**Candidates among crystals that contain molybdenum for a wanted bulk modulus**

I looked for a bulk modulus of 54 GPa, within 1 GPa, among 13 crystals that contain molybdenum. Each candidate was calculated in turn, using rev-vdW-DF2 in VASP 6.6.1.

Below is what earlier calculations give for the formation energy of each candidate.

```
candidate           formation energy (eV/atom)
MoTeS (P6_3mc)                         -0.5968
WMoO4 (P-6m2)                          -2.0744
CrMoSe4 (P-6m2)                        -0.5781
WMo3Te6Se2 (P-6m2)                     -0.2921
WMoSe4 (P-6m2)                         -0.6168
WMoS4 (P-6m2)                          -1.0041
MoTeSe (P6_3mc)                        -0.4478
MoTe2 (P6_3/mmc)                       -0.2561
WMo3S8 (P-6m2)                         -1.0217
CrMoS4 (P-6m2)                         -0.9228
W3MoTe3Se5 (P3m1)                      -0.3784
WMoTeS3 (Pm)                           -0.7636
WMoSe2S2 (P3m1)                        -0.7978
```

I chose by formation energy. In earlier results for crystals that contain molybdenum, crystals with a higher formation energy mostly have a lower bulk modulus. The first run was for WMo3Te6Se2. It gave a bulk modulus of 42 GPa. That is too low, so I picked a crystal with a lower formation energy: WMoSe4, at -0.6168 eV/atom. It gave 50 GPa. A straight line through the last two results puts the target at a formation energy of about -0.7792 eV/atom. Of those left, WMoTeS3 comes nearest, at -0.7636 eV/atom. It gave 50 GPa. The result was below the target. So I went to a lower formation energy and chose CrMoS4 (-0.9228 eV/atom). That gave 56 GPa. From the last two results, a linear estimate suggests a formation energy of about -0.8697 eV/atom. So I ran WMoSe2S2, whose formation energy of -0.7978 eV/atom is closest. That gave 55 GPa. This one fits, so I stopped here.